We want the mean nearest-neighbour distance of AlGaPN (P3m1) to be 2.056 Å, within 0.001 Å, and vary the biaxial strain in the (0001) plane to get there. The calculations use LDA in CP2K. Possible runs are restricted to the settings -2, -1, 0, +1 and +2 %.

A first calculation at 0 % gives 2.049 Å. The value so far is too low. Since stretching a crystal usually moves its atoms apart, the next setting should lie on the side that corrects this, so the next run uses +1 %. It gives 2.056 Å. This is within the tolerance, so the search stops here.